Question: at which strain along [001] under uniaxial stress does the volume per atom of Zn5Te2Se3 (Imm2) reach 24.97 Å³, within 0.02 Å³? We answer this with r2SCAN calculations in VASP 6.6.1. Runs can be done at -1, 0, +1 and +2 % and nowhere else. Any answer has to come from one of these settings.

The first run, at 0 %, gives 24.94 Å³.

The last result is too low. The relevant physics is that stretching a crystal usually gives it more volume. +1 % lies on the side this suggests. Its result is 25.02 Å³. No setting reaches the target of 24.97 Å³. The results for 0 % and +1 % lie on either side of it. Neither is within the tolerance. The closest is 0 %, with 24.94 Å³. A straight line between the two results reaches the target at about +0.4 %.